# Finding the pressure that gives Ga2PN (P-4m2) the lattice parameter a we want

This example shows how to search for the pressure that brings the lattice parameter a of Ga2PN (P-4m2) to 3.488 Å, within 0.003 Å. Each run is an r2SCAN+rVV10 calculation in the unnamed code. We are limited to a fixed set of settings here, namely 0, 2, 4 and 8 GPa, so no other values can be chosen.

We begin at 0 GPa, which gives 3.522 Å. At the moment the value is too high. It helps to recall that pressure usually shortens the lattice parameters. Following this, we choose 2 GPa, and the result is 3.505 Å. The last two runs define a straight line, which crosses the target near 4.0 GPa. The closest setting on offer is 4 GPa. It gives 3.489 Å. That is close enough to the target of 3.488 Å, and we can stop.